**Screening crystals that contain phosphorus for a target Young's modulus**

Among 8 crystals that contain phosphorus, we seek one with a Young's modulus of 116 GPa ± 4 GPa, computing candidates in turn with revPBE+D3(BJ) using CP2K. Earlier calculations give the volume per atom of each candidate:

| candidate | volume per atom (Å³) |
|---|---|
| Al3As2P (P3m1) | 21.33 |
| ZnGeP2 (I-42d) | 19.43 |
| B3SbP2 (Imm2) | 12.98 |
| SrHgPBr (Pmm2) | 28.46 |
| Al2AsP (R3m) | 20.90 |
| In2SbP (R3m) | 29.91 |
| ZnSnP2 (I-42d) | 22.08 |
| AlP (rock salt) | 15.19 |

Guided by earlier results, in which crystals that contain phosphorus with a larger volume per atom mostly show a lower Young's modulus, the search proceeds accordingly.

1. We start with ZnGeP2, whose Young's modulus comes out as 132 GPa.
2. Since the value lies above the target, we turn to Al2AsP, whose volume per atom is larger at 20.90 Å³. It gives 117 GPa.

This crystal meets the target of 116 GPa, ending the search after two runs.